**Pressure required for a given density of SrBi2O6 (P-31m)**

Question: at which pressure does the density of SrBi2O6 (P-31m) reach 7.293 g/cm³, within 0.030 g/cm³? Calculations with MS-PBEl in VASP 6.6.1 are used to answer it. For this search, runs are limited to 0, 2.5, 5 and 7.5 GPa.

The search starts at 0 GPa, which gives 6.625 g/cm³.

So far the result is too low. It is known that pressure raises the density. The next setting is therefore 5 GPa, and it yields 7.076 g/cm³.

Fitting a straight line to the last two results puts the target near 7.4 GPa. The run is made at 7.5 GPa, the nearest available setting, and gives 7.277 g/cm³.

The value is within the tolerance. The search ends.